Among 13 crystals that contain aluminium, the aim is to find one with a lattice thermal conductivity at 300 K of 34.42 W/(m K), within 5.00 W/(m K), calculating one candidate at a time with PET-MAD-S 1.6 in UPET 0.3.1.

Listed below is the mean atomic mass of each candidate, which is already known.

| candidate | mean atomic mass (u) |
|---|---|
| GaAlP2 (R3m) | 40 |
| Al3Ga3Sb5As (P3m1) | 81 |
| Ga3AlN4 (P3m1) | 37 |
| GaAl3N4 (P3m1) | 26 |
| Al4SbAs3 (Amm2) | 57 |
| AlInBAs3 (Cm) | 63 |
| AlGa2As3 (I-4m2) | 65 |
| AlBO3 (R-3c) | 17 |
| Al7Sb6As (R3m) | 71 |
| Al2GaP3 (Imm2) | 36 |
| GaAlAs2 (I-42d) | 62 |
| Al2HgTe4 (I-4) | 109 |
| Al3P2N (Imm2) | 26 |

Within crystals that contain aluminium, earlier results show that the lattice thermal conductivity at 300 K is mostly lower where the mean atomic mass is higher. This tendency guides the selection.

1. A first calculation for AlBO3 yields 40.73 W/(m K).
2. Too high a result points to a higher mean atomic mass, and Al3P2N, at 26 u, is calculated next, yielding 55.72 W/(m K).
3. The result for Al3P2N moved away from the target, against the rule of thumb, so mean atomic mass is not all that counts. The search continues. Next comes GaAlP2, chosen for its higher mean atomic mass of 40 u because the last result was too high, and it yields 52.23 W/(m K).
4. To bring the value down, the next candidate is Al4SbAs3, whose mean atomic mass is higher at 57 u. The result is 42.59 W/(m K).
5. The last two results, joined by a straight line, point to a mean atomic mass of about 71 u. With 71 u, Al7Sb6As comes closest of the remaining candidates. Its result is 29.31 W/(m K).
6. Drawing a straight line through the last two results places the target near a mean atomic mass of 66 u. The closest remaining candidate is AlGa2As3, with 65 u, which yields 32.78 W/(m K).

The tolerance is satisfied, which identifies this crystal as the one the search was looking for.